At what biaxial strain in the (11-20) plane does Al7Pt3WMo (P312) reach a mean nearest-neighbour distance of 2.6234 Å, within 0.0040 Å? I addressed this with a series of PET-OMat-S calculations in UPET. Calculations can be carried out only at the following settings: -4.5, -3, -1.5 and 0 %.

I began at 0 % and obtained 2.7013 Å. It is known that stretching a crystal usually moves its atoms apart. As my value so far was too high, I moved to -3 %, where the calculation gave 2.6478 Å.

A straight line through the last two runs reaches the target at about -4.4 %. The nearest available setting is -4.5 %, which gave 2.6209 Å. This lies within the tolerance around the target of 2.6234 Å, so I ended the search after three runs.